Target: a minimum optical phonon frequency of 341.36 cm⁻¹ for GaP (zinc blende), within 0.50 cm⁻¹. The strain along [110] under uniaxial stress is varied in PET-OMat-S runs with UPET 0.3.1. Settings are limited to -2, -1, +1 and +2 %.

At +2 %, the first run gives 336.44 cm⁻¹. The opening run took the outermost setting and fell short of the target. This leaves a single direction open. Moving to -1 % gives 346.05 cm⁻¹. From the last two runs, a straight line points to about +0.5 %. Running at the nearest setting, +1 %, gives 341.18 cm⁻¹. With this result inside the tolerance, the search is complete.